Screening of aluminium vacancies for defect formation energy

Among 15 aluminium vacancies, a crystal with a defect formation energy of 2.482 eV within 0.300 eV is sought. The defect formation energy is obtained for one candidate after another from PET-OMat-S calculations in UPET 0.3.1. The table below lists the outward shift of the neighbours of each candidate, as known from earlier calculations.

```
candidate    crystal structure                                                                               defect  mean outward shift of neighbours (Å)
AlIn2Sb3                  P3m1                                                         Al vacancy, cell of 23 atoms                                 -0.19
Al4C3                     R-3m                                           Al vacancy (site 2 of 2), cell of 27 atoms                                  0.16
AlInCu2Se4               P-3m1                                                         Al vacancy, cell of 31 atoms                                  0.14
Al2GaN3                   P3m1                                           Al vacancy (site 2 of 4), cell of 47 atoms                                  0.21
Al4Ga2Sb5As               P3m1                                           Al vacancy (site 2 of 4), cell of 35 atoms                                 -0.27
AlGaAsN                   P3m1                                                         Al vacancy, cell of 35 atoms                                  0.54
Al3GaP4                   Amm2                                           Al vacancy (site 2 of 2), cell of 31 atoms                                 -0.04
ScAl3In2N6                P31m                                                         Al vacancy, cell of 35 atoms                                  0.34
Al3InSb2As2               Pmm2                                           Al vacancy (site 3 of 3), cell of 31 atoms                                 -0.25
Al2Ga3InP6               P-4m2                                                         Al vacancy, cell of 23 atoms                                 -0.05
Sc2AlIn2N5                 R3m                                                         Al vacancy, cell of 39 atoms                                  0.15
Al3NiPtIr                 P4mm                           Al vacancy (next to 6 Al, 4 Ir and 4 Ni), cell of 23 atoms                                 -0.02
ScAlN2                    P3m1                                                         Al vacancy, cell of 35 atoms                                  0.36
Al3BN4                   P-42m  Al vacancy (site 2 of 2), +2.4% biaxial strain in the (001) plane, cell of 31 atoms                                  0.18
Al2InN3                   P3m1                                           Al vacancy (site 3 of 4), cell of 35 atoms                                  0.40
```

Among aluminium vacancies, a larger outward shift of the neighbours has in earlier results mostly gone with a higher defect formation energy. The choice of candidates is guided accordingly.

The initial candidate is the Al vacancy in Al3GaP4, which gives 5.092 eV.

To lower the result, the next crystal has a smaller outward shift of the neighbours: the Al vacancy in Al4Ga2Sb5As, at -0.27 Å. Its calculation gives 2.131 eV.

Using a linear estimate from the last two results, the target corresponds to an outward shift of the neighbours of about -0.24 Å. The Al vacancy in Al3InSb2As2 is closest with -0.25 Å, and its calculation yields 2.576 eV.

The search is therefore complete, with this crystal as the result after three runs.